# Finding the share of Zn replaced by Mg at which Zn3Al2Si3N8 (Pm) attains a chosen volume per atom

This section concerns the share of Zn replaced by Mg needed for the volume per atom of Zn3Al2Si3N8 (Pm) to reach 10.700 Å³, within a tolerance of 0.010 Å³. I ran SevenNet-l3i5 calculations in SevenNet at successive settings. Calculations can be carried out only at the following settings: 0, 33.3, 66.7 and 100 %.

The initial calculation at 66.7 % resulted in 10.791 Å³.

With the result above the target and no direction yet known, I tried 100 % next, which gave 10.846 Å³.

A linear estimate from the last two runs places the target near 12 %. I therefore ran at 0 %, the closest setting available, and obtained 10.607 Å³.

A straight line through the last two runs reaches the target at about 39 %. The nearest available setting is 33.3 %, which gave 10.702 Å³.

The result agrees with the target within the tolerance, and the search was complete after four runs.